Among 8 crystals of space group P-3m1, one was sought whose shear modulus came to 28.2 GPa, to within 6.0 GPa. The candidates were calculated one by one with PET-OMat-S, using UPET 0.3.1. Earlier calculations had already given the formation energy for every candidate. These values are collected below.

<table>
<tr><th>candidate</th><th>formation energy (eV/atom)</th></tr>
<tr><td>Al6Co2RhIr3</td><td>-0.87</td></tr>
<tr><td>NbMnAs2</td><td>-0.40</td></tr>
<tr><td>NiIr2Si6</td><td>-0.44</td></tr>
<tr><td>Mg2CrMoN4</td><td>-0.83</td></tr>
<tr><td>Fe3Co4Ni2Sn3</td><td>-0.02</td></tr>
<tr><td>VCrBi2</td><td>0.39</td></tr>
<tr><td>Ta2VC3</td><td>-0.56</td></tr>
<tr><td>CrNiP2</td><td>-0.46</td></tr>
</table>

For crystals of space group P-3m1, earlier work had found that the shear modulus tended to be lower when the formation energy was higher. This served as a guide in choosing candidates.

The search began with Mg2CrMoN4, which gave 177.7 GPa. The result exceeded the target, and a candidate with a higher formation energy was chosen, Fe3Co4Ni2Sn3 at -0.02 eV/atom. This gave 23.7 GPa. The crystal examined last was accordingly the one being looked for.